## Biaxial strain in the (001) plane needed for the target volume per atom of Si2GeO6 (C2)

At which biaxial strain in the (001) plane does the volume per atom of Si2GeO6 (C2) come to 13.874 Å³, within 0.030 Å³? We answer this with SevenNet-l3i5 calculations in SevenNet. Calculations can be run at 0, +1, +2 and +3 % and at no other settings.

The first result, at 0 %, is 13.650 Å³. The value so far is too low. Since stretching a crystal usually gives it more volume, the next run used +1 %, which gave 13.873 Å³. That lies within tolerance of the target of 13.874 Å³. The search ends after two runs.